Finding the biaxial strain in the (0001) plane that gives Ga5SbAs2P2 (R3m) a chosen density

Using PBE in VASP 6.6.1, I searched for the biaxial strain in the (0001) plane at which Ga5SbAs2P2 (R3m) has a density of 4.87 g/cm³, with a tolerance of 0.02 g/cm³. Only a fixed set of settings was available for the calculations, namely -3, -1.5, 0, +1.5 and +3 %, so the answer has to be one of these.

The search began with a run at 0 %, giving 4.77 g/cm³.
It is known that stretching a crystal usually lowers its density. As the result up to this point was too low, this pointed towards -3 %, which gave 4.99 g/cm³.
The last two runs, joined by a straight line, point to about -1.4 %. At -1.5 %, the closest setting to that, the value is 4.88 g/cm³.
Since this is within the tolerance, the search stopped at this point, having taken three runs.